I searched for the pressure that gives BN (wurtzite) a mean nearest-neighbour distance of 1.555 Å, accepting a deviation of 0.001 Å. All runs used PBE with ABINIT 10.8.3. The available settings are limited to 0, 2, 4 and 8 GPa, so the answer has to be taken from among these.

At 0 GPa, the calculation gives 1.566 Å. Because pressure usually brings the atoms closer together, and the current value is too high, the appropriate next step is 2 GPa. The run there gives 1.563 Å. A straight line through the last two runs reaches the target at about 7.3 GPa. The nearest available setting is 8 GPa, which gave 1.555 Å. This meets the target within the tolerance. The search is complete after three runs.